Our aim was to locate the share of C replaced by N at which TiC (rock salt) has a Grüneisen parameter of 1.765, allowing a deviation of 0.010, and we did this through a series of PBEsol calculations in Quantum ESPRESSO 7.5. Our runs are restricted to 0, 25, 50, 75 and 100 %, which means any answer must come from among these points.

At 100 %, the first calculation returned 1.788.

After the first run, made at an extreme of the range, came out too high, the direction of the search was fixed, and the following run at 50 % produced 1.729.

Following a straight line through the previous two results, we expected to meet the target at about 81 %. The closest available setting, 75 %, gave 1.762.

The result matches the target of 1.765 within the tolerance, and with three runs made the search was finished.